Among 11 crystals that contain strontium, we search for one whose maximum atomic spin moment equals 6.67 μB to within 0.30 μB. Each candidate is calculated in turn with PBE in the unnamed plane-wave code.

Each candidate's mean nearest-neighbour distance is known from earlier calculations. These values are shown below.

| candidate | mean nearest-neighbour distance (Å) |
|---|---|
| SrCa2Ni3O6 (Cmmm) | 2.06 |
| Sr2TiRuO6 (I4/m) | 2.11 |
| SrEuO2 (P4/mmm) | 2.56 |
| Sr2NbFeO6 (P4/mmm) | 2.12 |
| SrEuS2 (P4/mmm) | 2.98 |
| Sr2HfFeO6 (Fm-3m) | 2.09 |
| Sr2TiRuO6 (P4/mmm) | 2.12 |
| SrCaRuO4 (I4mm) | 2.08 |
| SrCoO3 (cubic perovskite) | 2.07 |
| Sr2MgReO6 (Fm-3m) | 2.11 |
| Sr2ZrRuO6 (I4/m) | 2.14 |

The choice of candidates is guided by earlier results for crystals that contain strontium, in which a larger mean nearest-neighbour distance usually came with a larger maximum atomic spin moment. Starting with SrCoO3, we obtain a maximum atomic spin moment of 1.86 μB. Being below the target, this result leads us to SrEuO2, which has a larger mean nearest-neighbour distance of 2.56 Å. The calculation returns 6.61 μB. Since this result falls within the tolerance, this is the crystal that was sought, found after two runs.